The task is to find a crystal with a surface energy of 0.544 J/m², within 0.040 J/m², among 12 films with (110) faces. Each candidate is calculated separately with MACE-MPA-0+D3(BJ) in MACE 0.3.16.

The table below lists the mean nearest-neighbour distance of each candidate, as known from earlier calculations.

| candidate | crystal structure | film | mean nearest-neighbour distance (Å) |
|---|---|---|---|
| SiO2(110) | C222_1 | 4.4 Å | 1.634 |
| ZnSe(110) | zinc blende | 8.1 Å | 2.417 |
| Ba2YTaO6(110) | Fm-3m | 9.0 Å | 2.162 |
| ZrSnS4(110) | Imma | 10.2 Å | 2.496 |
| InAs(110) | zinc blende | 8.7 Å | 2.635 |
| TiNiSn(110) | half-Heusler | 10.4 Å | 2.496 |
| SrCaPCl(110) | P4/mmm | 9.1 Å | 2.874 |
| Sc2Si2O7(110) | C2/m | 5.1 Å | 1.717 |
| Lu2Si2O7(110) | C2/m | 15.9 Å | 1.733 |
| SnO2(110) | rutile | 6.8 Å | 2.026 |
| CsTlICl(110) | P4mm | 13.7 Å | 3.182 |
| InP(110) | zinc blende | 6.3 Å | 2.527 |

Among films with (110) faces, a larger mean nearest-neighbour distance has in earlier results mostly gone together with a lower surface energy. The search draws on this tendency. Starting with Ba2YTaO6(110), we obtain 1.601 J/m². The next candidate, SrCaPCl(110), has a larger mean nearest-neighbour distance of 2.874 Å, since the last result was too high. It gives 0.517 J/m². This lies within the tolerance. This crystal is the one that was sought.